### Crystals that contain nickel screened for a target Debye temperature

We look for a crystal with a Debye temperature of 285.6 K, within 5.0 K, among 11 crystals that contain nickel. Candidates are calculated one at a time with SevenNet-l3i5, using SevenNet 0.13.0.

The table below lists the volume per atom of every candidate, taken from earlier calculations.

```json
[
  {"candidate": "CoNi4", "structure": "I4/m", "volume per atom (Å³)": 10.8},
  {"candidate": "CoNiPt2", "structure": "P2/m", "volume per atom (Å³)": 13.6},
  {"candidate": "NiCu2AuSn4", "structure": "P3m1", "volume per atom (Å³)": 19.7},
  {"candidate": "NiB", "structure": "CsCl type", "volume per atom (Å³)": 7.6},
  {"candidate": "NiMo", "structure": "P2/m", "volume per atom (Å³)": 13.3},
  {"candidate": "Ni3Pd3Si2Ge", "structure": "P-6", "volume per atom (Å³)": 13.1},
  {"candidate": "Ni2SiGe", "structure": "Pmn2_1", "volume per atom (Å³)": 12.9},
  {"candidate": "Ni3IrSi4", "structure": "Pmc2_1", "volume per atom (Å³)": 12.9},
  {"candidate": "NiPd3Si3Ge", "structure": "Pm", "volume per atom (Å³)": 14.7},
  {"candidate": "Ni2PdPt", "structure": "C2/m", "volume per atom (Å³)": 13.5},
  {"candidate": "Co6NiPd", "structure": "Pmm2", "volume per atom (Å³)": 11.5}
]
```

Earlier results for crystals that contain nickel show that those with a larger volume per atom mostly have a lower Debye temperature. This guides the choice of candidates.

1. The first candidate is NiMo, and its Debye temperature comes out at 308.6 K.
2. The result is above the target. We therefore move to a crystal with a larger volume per atom, namely NiPd3Si3Ge (14.7 Å³), which gives 286.0 K.

The result lies within the tolerance, which makes this the crystal the search set out to find.